Problem: find one of 12 crystals of space group R3 with a shear modulus of 21.7 GPa, allowing 2.0 GPa. Calculations use PET-MAD-S 1.6+D3(BJ) in UPET, one candidate at a time.

From earlier calculations, the candidates have the following volume per atom:

| candidate | volume per atom (Å³) |
|---|---|
| NaLiZrMoO6 | 11.521 |
| Ru4Ge3Sn | 14.906 |
| Na2ZrMoO6 | 11.931 |
| Zn2GeSnS6 | 18.839 |
| Sc3Ga3WO12 | 10.756 |
| NaLiTiMoO6 | 10.700 |
| AlGaIn2S6 | 19.657 |
| ZnGeBr6 | 27.442 |
| Ga3In3WO12 | 11.219 |
| NaLiHfMoO6 | 11.390 |
| ScAlGa2Se6 | 21.606 |
| Ru4Ge3C | 13.396 |

Among crystals of space group R3, a larger volume per atom mostly goes with a lower shear modulus, according to earlier results. The search uses this rule.

For NaLiTiMoO6, the first candidate, the calculation gives 36.7 GPa. This result is too high. A crystal with a larger volume per atom is tried next. That is Ru4Ge3C, with a volume per atom of 13.396 Å³. It gives 81.5 GPa. The result for Ru4Ge3C moved away from the target, against the rule of thumb. The volume per atom is therefore not the only factor. The search continues. To bring the result down, I turned to ZnGeBr6, which has a larger volume per atom of 27.442 Å³. Its result is 10.2 GPa. This is too low, so a crystal with a smaller volume per atom is tried next: ScAlGa2Se6, whose volume per atom is 21.606 Å³. It gives 22.7 GPa. This is the required crystal. The search took four runs.